Calculations with WC in GPAW are used to find the thickness of a hydrogen-capped film with (110) faces that gives SiGe (zinc blende) an electron affinity of 3.501 eV, with a tolerance of 0.020 eV. Runs are available at 5.9, 7.9, 9.8 and 11.8 Å and at no intermediate or further settings.

A first run at 5.9 Å results in 3.245 eV.

The first run used a setting at one end of the available range, and the result was too low. Only settings on one side are therefore left, and 9.8 Å was run next. It gave 3.508 eV.

Since this is close enough to 3.501 eV, the search is complete.